**Searching crystals that contain molybdenum for a chosen formation energy**

Which of 12 crystals that contain molybdenum has a formation energy of 0.313 eV/atom, within 0.050 eV/atom? We calculated the formation energy one candidate at a time with PET-MAD-S 1.6 in UPET.

For each candidate the mean atomic mass was known beforehand, as the table shows.

```
candidate          mean atomic mass (u)
WMoSiC (Pmm2)                        80
WMo3C4 (Imm2)                        65
Nb4WMo3 (I4/mmm)                    105
TaWMo2C4 (P-6m2)                     76
Ti2VMoN4 (Cm)                        37
MoP (Pnma)                           63
NbCu6Mo (P-6m2)                      71
ZrMoN2 (Pnnm)                        54
NbMo5 (Cmmm)                         95
Ru3Mo (P6_3/mmc)                    100
PtMo3 (Pm-3n)                       121
Ta2CdMo (Heusler)                   143
```

In earlier results for crystals that contain molybdenum, the formation energy was mostly higher where the mean atomic mass was higher. The search uses this as a guide. A first calculation for Nb4WMo3 yields a formation energy of -0.068 eV/atom. This is too low, so we turned to a crystal with a higher mean atomic mass: PtMo3, whose mean atomic mass is 121 u, gives -0.108 eV/atom. With PtMo3 the value moved the wrong way, so the mean atomic mass is not the only factor at work, and we carried on with the remaining candidates. Since the result is too low, we chose Ta2CdMo, whose mean atomic mass is higher at 143 u, and obtained 0.289 eV/atom. With this the target of 0.313 eV/atom is met within the tolerance, and this crystal is the answer.